Using the chgnet package with CHGNet 0.3.0, the search determines the biaxial strain in the (001) plane at which the in-plane stress of W3O8 (Cmmm) equals 4.581 GPa, within a tolerance of 0.900 GPa. Runs are possible only at the following settings: -1.5, -0.75, +0.75 and +1.5 %.

The first run, at +1.5 %, gives 8.186 GPa. The latest result is too high. The next setting is taken from the side indicated by the fact that more stretching needs more tensile stress, so the search proceeds to +0.75 %, where the value is 4.014 GPa. With this, the target of 4.581 GPa is met within the tolerance, and no further runs are needed. If the results are interpolated, exactly 4.581 GPa corresponds to a setting of about +0.852 %.